Finding the biaxial strain in the (100) plane that gives CdPb3Se4 (C2/m) a chosen volume per atom

At which biaxial strain in the (100) plane does the volume per atom of CdPb3Se4 (C2/m) reach 26.8 Å³, within 0.1 Å³? We answer this with calculations using PBEsol in VASP 6.6.1. For this question, the set of allowed settings is fixed: -1.5, 0, +1.5 and +3 %.

At +1.5 %, the first run gives 27.2 Å³. At this point the result is too high. It is known that stretching a crystal usually gives it more volume. Applying this, the next setting is 0 %, and the run gives 26.8 Å³. No further runs are needed, because this value is within the tolerance. In total, the search took two runs.